For K3Cr2AgO8 (P-3m1), we want a density of 3.937 g/cm³ (within 0.040 g/cm³) and ask which share of K replaced by Rb gives it. Calculations with vdW-DF-cx in SIESTA 5.4.2 were used to find out. Our choice was restricted to the settings we could actually run, which were 0, 33.3, 66.7 and 100 %.

We started at 100 % and got 4.147 g/cm³. The value from the first run, at the extreme setting, was too high. With only one direction left to go, we moved on to 33.3 %. This run gave 3.653 g/cm³.

A linear estimate based on the last two runs gives about 72 %. We ran 66.7 %, as close to that as possible, and obtained 3.916 g/cm³. This is close enough to 3.937 g/cm³, and we are done after three runs.